Matching a wanted band gap within crystals of space group R-3c

We have 11 crystals of space group R-3c and want one whose band gap is 4.4 eV, give or take 0.2 eV. The band gap is calculated with HSEsol in VASP 6.6.1, one candidate at a time. The crystal structures were relaxed beforehand with PBE. Here is the mean atomic mass of each candidate, which we already know:

```
candidate  mean atomic mass (u)
Cs4PbCl6                   86.5
Rh2S3                      60.4
Ag3BO3                     54.6
Rb3CuO2                    58.7
MnCO3                      23.0
CdCO3                      34.5
Al2O3                      20.4
YAlO3                      32.8
Ag3BSe3                    81.6
Ga2S3                      47.1
In2S3                      65.2
```

Previous calculations on crystals of space group R-3c show a pattern: where the mean atomic mass is higher, the band gap is mostly smaller. This steers our choice.

The first candidate is Ag3BO3, and it gives 2.2 eV. Since we fell short, the next candidate is YAlO3, whose mean atomic mass is lower at 32.8 u. It comes out at 6.7 eV. From the last two points, a straight line suggests a mean atomic mass of about 43.9 u. We picked Ga2S3, the closest remaining candidate at 47.1 u, and got 1.2 eV. Going by a linear estimate from the last two results, the target lies at a mean atomic mass of about 38.8 u. The best match left is CdCO3 at 34.5 u, giving 4.4 eV. This is the one we were looking for, found after four runs.